The task is to find, among 15 films that contain oxygen, a crystal whose electron affinity is 3.553 eV to within 0.100 eV. Each candidate is calculated in turn with PW91, using SIESTA. The crystal structures used here had been relaxed beforehand with PBEsol. For every candidate the band gap is known from earlier calculations, and the table below summarises these values.

| candidate | crystal structure | film | band gap (eV) |
|---|---|---|---|
| HfO2(001) | P2_1/c | 7.8 Å | 4.2 |
| MgZnO2(100) | Pmn2_1 | 4.9 Å | 2.4 |
| Sc2TiSiO7(010) | Cm | 8.7 Å | 3.9 |
| YAlO3(100) | Pnma | 8.0 Å | 3.6 |
| V2O5(010) | Pmmn | 11.6 Å | 1.2 |
| Li2NbSbO6(010) | Amm2 | 10.0 Å | 1.2 |
| Ta2O5(010) | Cmmm | 6.5 Å | 1.8 |
| Si2N2O(010) | Cmc2_1 | 11.0 Å | 3.1 |
| Ba2LaTaO6(010) | C2/m | 9.1 Å | 2.3 |
| HfSnO4(100) | Cmmm | 6.8 Å | 1.8 |
| Si4PN3O2(110) | – | 9 Å, P at the surface | 1.9 |
| ZrTiO4(110) | C2/m | 3.6 Å | 3.7 |
| HfSO(001) | P2_13 | 8.5 Å | 2.1 |
| SiGeO4(001) | P2_1 | 21.1 Å | 2.7 |
| Sr2ZrHfO6(100) | I4/m | 11.5 Å | 3.9 |

For films that contain oxygen, earlier results suggest that a larger band gap mostly goes with a smaller electron affinity. This trend helps us decide which candidate to try next.

The calculation for SiGeO4(001), our first candidate, yields 5.334 eV. Too high. A crystal with a larger band gap should bring us closer, so we try Sr2ZrHfO6(100) with 3.9 eV, which gives 1.807 eV. A straight line through the last two results puts the target at a band gap of about 3.3 eV. Of the candidates left, Si2N2O(010) is closest, at 3.1 eV. It gives 3.460 eV. That makes this crystal the one sought, and no further candidates need to be checked.